The task in this entry is to find the strain along [1-100] under uniaxial stress at which the density of NaCoO2 (R-3m) comes to 5.140 g/cm³, with a tolerance of 0.004 g/cm³. I use PET-MAD-S 1.6+D3(BJ) in UPET 0.3.1. For this question I am restricted to runs at 0, +1, +2 and +3 %.

The run at 0 % comes first and gives 5.165 g/cm³. The value so far is too high. Since stretching a crystal usually lowers its density, I move to +1 %, which gives 5.138 g/cm³. With this value inside the tolerance, the search is complete after two runs.